Calculations with r2SCAN+D3(BJ)-ATM, run in the unnamed plane-wave code, are used to locate the thickness of a film with (001) faces at which the electron affinity of YSc2N3 (Cmcm) comes to 2.796 eV, with a tolerance of 0.040 eV. Calculations are available at 4.7, 7, 9.3 and 11.7 Å and at no other settings.

The first run, at 7 Å, gives 2.667 eV. The value falls short of the target, but one run alone does not reveal which way the setting should change. A second run at 11.7 Å gives 2.881 eV.

At 9.3 Å, between 7 Å and 11.7 Å, whose results enclose the target, the calculation gives 2.793 eV. With this result inside the tolerance, the search stops here, having taken three runs.